Choosing among crystals that contain zinc by elastic constant C33

Which crystal has an elastic constant C33 of 118.51 GPa, within 7.00 GPa? There are 15 crystals that contain zinc to choose from. We calculate the elastic constant C33 for one at a time, with SevenNet-l3i5 in SevenNet.

The table lists the formation energy for each candidate. These values come from earlier calculations.

```json
[
  {"candidate": "Zn4SiGeO8 (I-4)", "formation energy (eV/atom)": -1.79},
  {"candidate": "Cs2Zn3N2O (P6/mmm)", "formation energy (eV/atom)": -0.01},
  {"candidate": "Mg2ZnCdO4 (P4mm)", "formation energy (eV/atom)": -1.86},
  {"candidate": "Zn5Hg2SeS6 (R3m)", "formation energy (eV/atom)": -0.58},
  {"candidate": "Zn2SnTeSe2 (P-3m1)", "formation energy (eV/atom)": -0.32},
  {"candidate": "ScZnInO4 (R3m)", "formation energy (eV/atom)": -2.18},
  {"candidate": "LiZn2Tl (I4/mmm)", "formation energy (eV/atom)": -0.03},
  {"candidate": "ZnSnO3 (R32)", "formation energy (eV/atom)": -1.50},
  {"candidate": "MgZn2Se3 (I-4m2)", "formation energy (eV/atom)": -0.89},
  {"candidate": "LaZn3Si2 (P6/mmm)", "formation energy (eV/atom)": -0.22},
  {"candidate": "Zn2Ge2C3 (R3m)", "formation energy (eV/atom)": 0.68},
  {"candidate": "ZnCuSi2O6 (R3)", "formation energy (eV/atom)": -1.90},
  {"candidate": "Mg3ZnSe4 (P4/mmm)", "formation energy (eV/atom)": -1.01},
  {"candidate": "MgZnCdTe3 (P3m1)", "formation energy (eV/atom)": -0.60},
  {"candidate": "Zn4PbTe2Se3 (R3m)", "formation energy (eV/atom)": -0.54}
]
```

What do earlier results tell us? For crystals that contain zinc, the elastic constant C33 is mostly lower when the formation energy is higher. We pick candidates with this in mind.

First we calculate ZnCuSi2O6. This gives 280.34 GPa.

The value exceeds the target. Next is LiZn2Tl, with a higher formation energy, namely −0.03 eV/atom. The calculation gives 50.30 GPa.

Draw a straight line through the last two points. It meets the target near a formation energy of −0.58 eV/atom. The closest remaining candidate is Zn5Hg2SeS6 (−0.58 eV/atom). The result is 113.58 GPa.

The search ends here, since this crystal is the one we looked for.